We need the biaxial strain in the (0001) plane that brings the volume per atom of Ti6VC2N5 (R3m) to 9.78 Å³, within 0.01 Å³. Runs are made with PET-OMat-S in UPET. The run grid is fixed at 0, +0.5, +1 and +1.5 %. Points between these settings cannot be run.

The first run is at 0 %. It gives 9.66 Å³. The last result was too low. The next step follows because stretching a crystal usually gives it more volume. It is +0.5 %, which gives 9.72 Å³.

A straight line through the last two runs reaches the target at about +1.00 %. The nearest available setting is +1 %. It gives 9.78 Å³. This is within the tolerance. The search ends after three runs.